For Ca2SiO4 (Pnma), we look for the biaxial strain in the (001) plane at which the mean nearest-neighbour distance comes to 1.814 Å, allowing a deviation of 0.001 Å. Each run uses PBEsol in VASP. Calculations are available only at the following settings: -4.5, -3, -1.5 and 0 %.

We begin at 0 % and obtain 1.833 Å. The value so far is too high. Because stretching a crystal usually moves its atoms apart, the next setting should lie on the side this indicates, so we try -1.5 %. It gives 1.827 Å. From a linear estimate based on the last two results, the target lies near -4.7 %. At -4.5 %, the closest setting, the result is 1.814 Å. This is within the tolerance, so the search ends.